The task is to find, among 11 crystals of space group P3m1 that contain arsenic, a crystal whose volume per atom is 27.3 Å³ to within 0.3 Å³. The volume per atom is computed with PBE in GPAW 26.7.0, one crystal after another. For each candidate we already have the mean atomic mass, which is shown here.

| candidate | mean atomic mass (u) |
|---|---|
| AlGa5As5P | 65 |
| AlGa2As2P | 58 |
| Al4Sb2AsP | 57 |
| Mg2CdAsP | 53 |
| B4Sb2AsP | 49 |
| Ga2InSbAs2 | 88 |
| AlGaSbAs | 73 |
| AlIn2As3 | 80 |
| Ga4Sb2AsP | 79 |
| AlGa5BiAs5 | 80 |
| In4Sb2AsP | 101 |

Previous results for crystals of space group P3m1 that contain arsenic indicate that the volume per atom is mostly larger when the mean atomic mass is higher. That helps us choose among the candidates. Our first candidate, B4Sb2AsP, gives 15.5 Å³. With the value too low, the next choice is Ga2InSbAs2, which has a higher mean atomic mass of 88 u and gives 27.9 Å³. The value exceeds the target, so AlIn2As3, with a lower mean atomic mass of 80 u, comes next and gives 27.4 Å³. The search ends here, since this is the crystal we wanted.